The task was to find, by calculation with r2SCAN in VASP, the pressure at which Re3B (Cmcm) has a lattice parameter b of 9.236 Å within 0.006 Å. I should say that runs are possible at 0, 5, 10, 15 and 20 GPa and at nothing in between.

At 0 GPa, the first calculation gave 9.353 Å. The value so far is too high. Since pressure usually shortens the lattice parameters, the next setting belongs on the side that corrects this, so I tried 10 GPa, which gives 9.282 Å. The linear estimate from the two latest runs is about 16.5 GPa. At 15 GPa, the nearest setting available, the result was 9.249 Å. That step went the right way but not far enough, so the next run was at 20 GPa, further on. It gave 9.217 Å. 15 GPa and 20 GPa are neighbouring settings, and the target of 9.236 Å lies between their results, but neither comes within the tolerance. The closer of the two is 15 GPa, at 9.249 Å. A straight line between the two results would reach 9.236 Å at about 17.0 GPa.